# Adjustment of the thickness of a film with (001) faces for a chosen work function of ZrSi2 (Cmcm)

The question here is at which thickness of a film with (001) faces the work function of ZrSi2 (Cmcm) reaches 4.312 eV, within 0.006 eV. I answered it with PBEsol calculations in VASP 6.6.1. I could run the calculations only at the following settings: 3.7, 5.5, 7.3 and 9.1 Å.

My first calculation was made at 9.1 Å and gave 4.389 eV. Since the first result, taken at the outermost setting, was too high, only one direction was left to explore. The next run used 7.3 Å and returned 4.327 eV. That step moved toward the target without reaching it. The next run, further on at 5.5 Å, gave 4.312 eV. Since this value lies within the tolerance, no further runs were needed, and the search took three runs in total.